The aim is to find the biaxial strain in the (001) plane at which the mean nearest-neighbour distance of Co3O4 (Fd-3m) equals 1.9272 Å to within 0.0002 Å. Calculations were performed with CHGNet 0.3.0 in the chgnet package. Calculations are available only at 0, +1.5, +3 and +4.5 %.

The initial calculation at 0 % yields 1.9353 Å. A value that is too high at the very end of the range leaves only the settings on one side to be tried, and the search accordingly moved to +1.5 %, where the result was 1.9285 Å. The target has not yet been reached in this direction. A run further on, at +3 %, gives 1.9273 Å. This meets the target within the tolerance, so the search terminates.